At which pressure does the density of H2C9S2N2Cl2 (P-1) come to 2.046 g/cm³, within 0.010 g/cm³? This was determined from r2SCAN+D3(BJ) calculations in the unnamed plane-wave code. Within this study, runs can be made at 0, 0.5, 1, 1.5 and 2 GPa and at no other setting.

A first calculation at 2 GPa results in 2.188 g/cm³.

At this stage the result was too high. It is known that pressure raises the density, so 1.5 GPa was chosen next, giving 2.149 g/cm³.

A straight line through the last two runs reaches the target at about 0.18 GPa. The nearest available setting, 0 GPa, gives 1.975 g/cm³.

The linear estimate from the last two runs is about 0.61 GPa. Choosing the nearest setting, 0.5 GPa, gives 2.045 g/cm³.

Since this result is within the tolerance, no further runs were needed. In total, the search took four runs.